Finding the pressure that gives MgSnO2 (Imma) a chosen lattice parameter a

At which pressure does the lattice parameter a of MgSnO2 (Imma) come to 5.4668 Å, within 0.0040 Å? I used PET-MAD-S 1.6+D3(BJ) calculations in UPET 0.3.1 to find out. Calculations are possible at 0, 2, 4 and 8 GPa only, and at no other setting.

At 0 GPa, the first run gives 5.4815 Å. So far the value is too high. Since pressure usually shortens the lattice parameters, I moved to 2 GPa, which gives 5.4656 Å. This is within the tolerance, so I ended the search here. Interpolated between the runs, the value of exactly 5.4668 Å lies at about 1.85 GPa.